The biaxial strain in the (0001) plane at which AlGa2N3 (P3m1) reaches a target strain normal to the plane

The question here is which biaxial strain in the (0001) plane gives AlGa2N3 (P3m1) a strain normal to the plane of -0.449 %, to within 0.080 %. Calculations with SevenNet-l3i5+D3(BJ), run in SevenNet 0.13.0, are used to answer it. Within this protocol, a run can be made at each of -1.5, -0.75, +0.75 and +1.5 %, and at no setting outside this list.

We begin at -1.5 %, which yields 0.797 %. The value so far is too high. Since a crystal that is stretched in a plane usually gets thinner across it, the next run moves to +0.75 %, which gives -0.407 %. The deviation from the target is now within the tolerance. The search therefore ends after two runs.